Among 14 crystals that contain gallium, the one with a band gap of 0.33 eV, within 0.07 eV, is sought. The band gap is calculated with r2SCAN in GPAW for one candidate at a time. The geometries are those obtained from an earlier relaxation with PBE.

Known values of the mean atomic mass for the candidates are collected in the table below.

```
candidate     structure  mean atomic mass (u)
Al3Ga3P5N            Cm                 38.25
Al3Ga2As2P3          Cm                 46.32
MgZn4GaOs2         R-3m                 92.00
AlGa3Cu4O8        P-3m1                 38.65
AlGa2BiAs2        I-4m2                 87.54
Ga2FeSe4          I-42m                 73.03
AlGaBAs3         C222_1                 55.38
Al5GaAs5P            Pm                 50.85
GaCuPCl             R3m                 49.92
GaInP2           Pmn2_1                 61.62
HfGa            WC type                124.11
Ga4SbAsP2         P-42m                 67.19
GaBAs2              R3m                 57.59
AlGa4Sb2As2P         Cm                 73.02
```

In earlier results for crystals that contain gallium, the band gap is mostly smaller when the mean atomic mass is higher. The selection of candidates is based on this.

The first candidate is Al5GaAs5P, for which a band gap of 1.66 eV is obtained. The last result exceeds the target. A candidate with a higher mean atomic mass is therefore calculated: MgZn4GaOs2 (92.00 u), which yields 0.00 eV. A linear estimate from the last two results places the target near a mean atomic mass of 83.82 u. The closest remaining candidate is AlGa2BiAs2, at 87.54 u, which yields 0.00 eV. This result is below the target, so a crystal with a lower mean atomic mass is taken next: Ga2FeSe4, whose mean atomic mass is 73.03 u. It gives 0.37 eV. For Ga2FeSe4, the calculated value of 0.37 eV is sufficiently close to the target, so no further candidates are needed.